# Ni3PtSiGe3 (Pm): adjusting biaxial strain in the (001) plane to reach a chosen mean nearest-neighbour distance

This search fixes the biaxial strain in the (001) plane for which Ni3PtSiGe3 (Pm) reaches a mean nearest-neighbour distance of 2.336 Å, give or take 0.001 Å. Calculations: PBEsol, VASP 6.6.1. The setup allows runs at -2.4, -1.6, -0.8 and 0 % and at no other settings.

We start at 0 % and get 2.345 Å. So far the value is too high, and stretching a crystal usually moves its atoms apart. This points to −1.6 % as the next setting. It gives 2.336 Å. The value is close enough to 2.336 Å, so the search closes after two runs.